Calculations with PBE in Quantum ESPRESSO 7.5 were used to determine the thickness of a film with (100) faces at which GeO2 (rutile) attains a band gap of 1.544 eV, within 0.040 eV. Within this study, runs can be made at 6.7, 11.2, 15.6 and 20.1 Å and at no other setting.

Our initial setting of 6.7 Å gives 2.230 eV. 11.2 Å was tried next, because the first run, made at the end of the range of settings, gave a value that was too high and left candidates on one side only. It gave 1.828 eV. Moving further in the same direction, to 20.1 Å, yields 1.519 eV. No further settings were tried, as this value falls within the tolerance. The search thus required three runs.